The search looks among 10 crystals that contain niobium for one with a transverse speed of sound of 3.50 km/s, to within 0.08 km/s. Candidates are calculated one after the other with PBEsol in Quantum ESPRESSO. The candidates and their volume per atom, as found in earlier calculations, are as follows.

<table>
<tr><th>candidate</th><th>structure</th><th>volume per atom (Å³)</th></tr>
<tr><td>Nb6SnSb</td><td>Pm-3</td><td>18.06</td></tr>
<tr><td>NbW3</td><td>P4/mmm</td><td>16.02</td></tr>
<tr><td>NbZn</td><td>P4/mmm</td><td>15.47</td></tr>
<tr><td>NbGaCo2</td><td>P4/mmm</td><td>12.48</td></tr>
<tr><td>TiNbAsC</td><td>P4/mmm</td><td>13.91</td></tr>
<tr><td>NbAlO4</td><td>P2_12_12</td><td>10.17</td></tr>
<tr><td>NbV3</td><td>Fm-3m</td><td>14.11</td></tr>
<tr><td>NbRu3</td><td>Cu3Au type</td><td>14.26</td></tr>
<tr><td>RbNbO3</td><td>cubic perovskite</td><td>13.03</td></tr>
<tr><td>NbWSi4</td><td>P4/mmm</td><td>13.86</td></tr>
</table>

Earlier results for crystals that contain niobium show that those with a larger volume per atom mostly have a lower transverse speed of sound. This guides the choice of the next candidate.

First, RbNbO3 is calculated. Its transverse speed of sound is 4.63 km/s. Too high, so NbZn is tried next, with a larger volume per atom of 15.47 Å³. Its result is 2.88 km/s. A straight line through the last two results puts the target at a volume per atom of about 14.61 Å³. Among the crystals left, NbRu3 comes nearest, at 14.26 Å³, and gives 3.51 km/s. This crystal is the one that was looked for, so the search ends after three runs.